The thickness of a film with (100) faces is sought at which MgGeN2 (Pna2_1) has a surface energy of 1.65 J/m², within 0.01 J/m², using calculations with PBEsol in VASP. No settings other than 5.5, 8.2, 11 and 13.7 Å were accessible to the calculations.

At 13.7 Å, the first run yields 1.77 J/m². The first run, at the extreme end of the available settings, gives a value above the target, so only the settings on one side remain. The next is 11 Å, which gives 1.76 J/m². Since the last step fell short in the right direction, the next run goes on to 5.5 Å and gives 1.65 J/m². This lies within the tolerance, and the search ends after three runs.

The runs described above are listed below in the order in which they were made.

```
thickness (Å)	surface energy (J/m²)
13.7	1.77
11	1.76
5.5	1.65
```